# A search of crystals of four elements for a specified effective electron mass

The task was to identify which of 12 crystals of four elements has an effective electron mass of 0.46 mₑ within 0.02 mₑ. The effective electron mass was computed successively for individual candidates with PBEsol in VASP.

Earlier calculations provide the minimum direct gap for all candidates, as summarised below.

| candidate | structure | minimum direct gap (eV) |
|---|---|---|
| Al2Ga2SiO8 | Cm | 3.377 |
| Mg2ZnCdS4 | Pm | 2.000 |
| CaTaBiO6 | F-43m | 1.099 |
| AgSiBO4 | I-4 | 2.900 |
| AlCd2CuTe4 | I-42m | 0.800 |
| K3Cr2CuO8 | P-3m1 | 1.154 |
| KHf2BiO6 | I-42m | 2.444 |
| In4CdP4S | R3m | 0.460 |
| Zr2HfSnO8 | P-4m2 | 2.532 |
| LaAlAg2O4 | C2/m | 1.722 |
| ZrHf2SnO8 | Pm | 3.041 |
| Mg2HgSe2S | I-4m2 | 1.025 |

For crystals of four elements, earlier results indicate that the effective electron mass is mostly larger where the minimum direct gap is larger. The search made use of this relation.

1. The calculation for AgSiBO4, taken first, gives 0.49 mₑ.
2. With the value above the target, the search moved to Zr2HfSnO8, a crystal with a smaller minimum direct gap (2.532 eV), which gives 0.45 mₑ.

This crystal thus satisfies the target of 0.46 mₑ within the tolerance and is the one sought.